I look for a minimum direct gap of 1.691 eV, within 0.030 eV, among 8 crystals of space group P-43m that contain arsenic. Each candidate is calculated separately with G0W0@PBE in VASP. I relaxed all crystal structures with PBE before these calculations.

The mean atomic mass is known in advance for all candidates:

```
candidate  mean atomic mass (u)
In4AsP3                    78.4
Al4AsP3                    34.5
Al4Sb3As                   68.5
Ga3BAs4                    65.0
Ga4AsP3                    55.8
GaAl3As4                   56.3
Ga3AlAs4                   67.0
Al3BAs4                    48.9
```

I rely on a trend seen in earlier results for crystals of space group P-43m that contain arsenic: a higher mean atomic mass usually means a smaller minimum direct gap.

I begin with Al4Sb3As and get a minimum direct gap of 1.463 eV.

That is below the target. Next is Ga3BAs4, with a lower mean atomic mass of 65.0 u. Result: 1.176 eV.

Against expectation, Ga3BAs4 ends up further from the target. Other things besides the mean atomic mass matter. I carry on. To raise the value toward the target, we move to a lower mean atomic mass with Al3BAs4, whose mean atomic mass is 48.9 u. Its result is 1.685 eV.

This crystal fits, which ends the search.